Searching crystals that contain strontium for a target maximum zone-centre phonon frequency without LO shift

To find which of 14 crystals that contain strontium reaches a maximum zone-centre phonon frequency without LO shift of 99.10 cm⁻¹ within 20.00 cm⁻¹, calculations with PET-OMat-S in UPET 0.3.1 are made candidate by candidate.

The bulk modulus of each candidate is known from earlier calculations and is listed below.

| candidate | structure | bulk modulus (GPa) |
|---|---|---|
| K4SrSe2I2 | P4/mmm | 11 |
| SrMnFeAsO6 | R3 | 94 |
| Sr2PCl | R-3m | 30 |
| Ba3Sr3V2N6 | P-6 | 29 |
| SrAs2O6 | P-31m | 110 |
| Sr2ZnP2 | Ibam | 48 |
| Sr3As2 | R-3c | 30 |
| BaSrSn | half-Heusler | 22 |
| BaSrIn4As4 | P-3m1 | 41 |
| SrLaNi2S6 | Fm-3m | 84 |
| Sr2FeOsO6 | P4/mmm | 152 |
| SrFeRu2O6 | Fm-3m | 163 |
| SrAuH3 | cubic perovskite | 73 |
| SrCaAsCl | Pmmm | 36 |

Among crystals that contain strontium, a higher bulk modulus has mostly gone with a higher maximum zone-centre phonon frequency without LO shift in earlier results, and this guides the search.

1. To begin with, SrFeRu2O6 is calculated and yields 713.88 cm⁻¹.
2. Since the result is too high, the next candidate has a lower bulk modulus. This is Sr2ZnP2, at 48 GPa, and it gives 279.07 cm⁻¹.
3. With the result above the target, BaSrSn is chosen for its lower bulk modulus of 22 GPa. It gives 96.53 cm⁻¹.

Since this is within the tolerance of the target value, this crystal is the one that was looked for, found after three runs.